The question is which of 9 crystals of two elements has a volume per atom of 27.97 Å³, within 0.60 Å³. I calculate the volume per atom with BLYP+D3(BJ) in VASP, one candidate at a time. I start from the known mean atomic mass of the candidates, listed here.

```
candidate    structure  mean atomic mass (u)
PbF2          fluorite                    82
CdTe       zinc blende                   120
HgTe         rock salt                   164
Ta2C         CdI2 type                   125
PbS            WC type                   120
CdCu3       Cu3Au type                    76
CdSe          wurtzite                    96
AlFe         CsCl type                    41
HgS        zinc blende                   116
```

The choice follows a trend from earlier results for crystals of two elements: a higher mean atomic mass mostly comes with a larger volume per atom.

The first candidate is PbS, with a volume per atom of 26.79 Å³.

That is too low, so I take a crystal with a higher mean atomic mass next: Ta2C, whose mean atomic mass is 125 u. It gives 13.63 Å³.

Against the rule of thumb, Ta2C takes me further from the target. Clearly more than the mean atomic mass matters. Since the result lies below the target, I pick HgTe, whose mean atomic mass is higher at 164 u. It gives 28.24 Å³.

This meets the target 27.97 Å³ within the tolerance, and the search ends with this crystal.